This entry searches 9 crystals of space group Imm2 for one with a minimum direct gap of 4.89 eV, within 0.20 eV. Each candidate is calculated in turn with G0W0@PBE in VASP 6.6.1. Each crystal structure had first been relaxed with PBE, and these calculations build on that. Below is the mean atomic mass of each candidate, known beforehand.

```
candidate  mean atomic mass (u)
ScAlGaN3                  30.61
Al3SbP2                   44.11
YScAl2O6                  28.38
Ga3As2P                   65.00
Ga2InAs2P                 72.51
NaNO2                     17.25
Al3SbAsP                  51.43
NaLiC2                    13.49
AlGaInN3                  42.26
```

In earlier results for crystals of space group Imm2, the ones with a higher mean atomic mass mostly had a smaller minimum direct gap. This serves as a guide for the search.

1. First up is Al3SbAsP, with a result of 1.86 eV.
2. To bring the value up, a crystal with a lower mean atomic mass is needed. YScAl2O6, with a mean atomic mass of 28.38 u, gives 6.13 eV.
3. Drawing a straight line through the two latest results, the target should lie near a mean atomic mass of 35.07 u. The closest remaining candidate is ScAlGaN3 (30.61 u), which yields 3.24 eV.

Here the search comes to an end. Going by the rule that guided it and the results in hand, the crystal being sought would have a mean atomic mass between 28.38 u and 30.61 u. None of the candidates still untried falls there. For reference, the closest result was 6.13 eV, obtained for YScAl2O6.